The pressure needed for a chosen mean nearest-neighbour distance in NaBiO2 (P4mm)

For NaBiO2 (P4mm), which pressure brings the mean nearest-neighbour distance to 2.2472 Å, within 0.0006 Å? We calculate it with PBE, using GPAW. Only 0, 2.5, 5 and 7.5 GPa are possible settings for a run here.

The first calculation is at 7.5 GPa, and it gives 2.2360 Å.

So far the result is too low. The physics helps here: pressure usually brings the atoms closer together. Following that, we run 5 GPa and obtain 2.2406 Å.

Fit a straight line to the last two results and the target lands at roughly 1.4 GPa. At 2.5 GPa, the nearest setting, we get 2.2450 Å.

Right direction, too short a step. At 0 GPa, further on, we get 2.2473 Å.

That is within the tolerance, so the search stops here.